The aim is to find the share of In replaced by Al that gives In2O3 (C2/m) a volume per atom of 9.4 Å³, within 0.2 Å³. This is worked out with a series of calculations using r2SCAN in VASP 6.6.1. The choice is limited to the settings that can actually be calculated, namely 0, 25, 50, 75 and 100 %.

The search opens at 75 %, with a result of 10.5 Å³. It is too high so far, but one run alone cannot tell us which way to move. A second run at 25 % gives 12.2 Å³. That was the wrong direction, so the next run goes the other way, to 100 %, and gives 9.4 Å³. That is within the tolerance, so the search ends here after three runs.